Aim: to find the share of In replaced by Al at which the lattice parameter a of In4As3P (Amm2) reaches 4.1500 Å, within 0.0200 Å. Method: PW91 calculations in GPAW. The protocol allows calculations at 0, 25, 50, 75 and 100 % and at no intermediate or further settings.

Run 1, at 100 %, gives 4.0126 Å. Since the result at the extreme setting was already too low, the search continues on the one remaining side with 50 %, which gives 4.1501 Å. The value is within the tolerance, which ends the search after two runs.